## Selecting among crystals that contain indium by formation energy

Out of 14 crystals that contain indium, one with a formation energy of -0.1980 eV/atom is wanted, within 0.0400 eV/atom. The formation energy of each candidate is calculated separately, with PBE+D3 in SIESTA 5.4.2. The following table gives the mean nearest-neighbour distance of the candidates, based on earlier calculations.

| candidate | mean nearest-neighbour distance (Å) |
|---|---|
| In2Ag3BiO6 (C2/m) | 2.147 |
| Ga2In3Sb3As2 (R3m) | 2.687 |
| Ga3InAsP3 (Amm2) | 2.418 |
| InS (R3m) | 2.561 |
| Ga2InSb2P (P3m1) | 2.567 |
| AlIn3P4 (P-43m) | 2.466 |
| AlGa2InP4 (P3m1) | 2.407 |
| Ga3In2As5 (C2) | 2.528 |
| Ga3In2N5 (C2) | 2.014 |
| Al7InP8 (R3m) | 2.388 |
| Ga3In2Sb5 (C2) | 2.724 |
| In3SbAsP (Imm2) | 2.675 |
| LuInO3 (P6_3/mmc) | 2.162 |
| Ga3InSb4 (Amm2) | 2.705 |

Earlier results for crystals that contain indium show that those with a larger mean nearest-neighbour distance mostly have a higher formation energy. This guides the choice of candidates.

Starting with AlIn3P4, the calculated formation energy is -0.3398 eV/atom. That is too low. A candidate with a larger mean nearest-neighbour distance is needed, so Ga3In2As5 (2.528 Å) comes next and gives -0.3240 eV/atom. Since the value is too low, the next choice is InS, with a larger mean nearest-neighbour distance of 2.561 Å. The result is -0.6362 eV/atom. The result for InS moved away from the target, against the rule of thumb, so the mean nearest-neighbour distance does not settle the matter on its own. The search continues. Since the value is too low, the next choice is Ga3InSb4, with a larger mean nearest-neighbour distance of 2.705 Å. The result is -0.1450 eV/atom. A linear estimate puts the target at a mean nearest-neighbour distance of about 2.689 Å. Of the remaining crystals, Ga2In3Sb3As2 comes closest with 2.687 Å, and its calculation gives -0.1389 eV/atom. With Ga2In3Sb3As2, the value moved away from the target despite the rule of thumb, so the mean nearest-neighbour distance is not the whole story. The search carries on from here. Since the value is too high, the next choice is In3SbAsP, with a smaller mean nearest-neighbour distance of 2.675 Å. The result is -0.1851 eV/atom. This is the crystal the search was looking for.